There are 13 crystals of space group I-42m to choose from, and the goal is a formation energy of -0.556 eV/atom within 0.050 eV/atom. Candidates are calculated in turn with PBE in VASP 6.6.1. The following list gives the mean atomic mass of each candidate, known in advance.

```
candidate,mean atomic mass (u)
V8RuSi2Sn4,69.3
LuYAl2O6,41.4
Fe4Ge6Pb,78.8
HfSn3S8,65.9
Cu3AsSe4,72.7
In4As3P,89.4
Cr8PdSi2Sb4,71.0
Li4TiS4,22.7
GaCd2CuSe4,84.2
HoMn4In4Sn2,98.3
La3Mn4Pb4,133.2
Rb3VSe4,77.9
Al8Bi2SbAs5,70.6
```

For crystals of space group I-42m, earlier results link a higher mean atomic mass to a higher formation energy in most cases. This is used to pick the next candidate. For La3Mn4Pb4, the first candidate, the result is -0.085 eV/atom. To bring the value down, the next candidate has a lower mean atomic mass: HoMn4In4Sn2 (98.3 u). The result is 0.000 eV/atom. The value for HoMn4In4Sn2 went away from the target despite its mean atomic mass, so that property alone does not settle it. The search goes on from here. To bring the value down, the next candidate has a lower mean atomic mass: GaCd2CuSe4 (84.2 u). The result is -0.532 eV/atom. With this result inside the tolerance, the search is complete after three runs.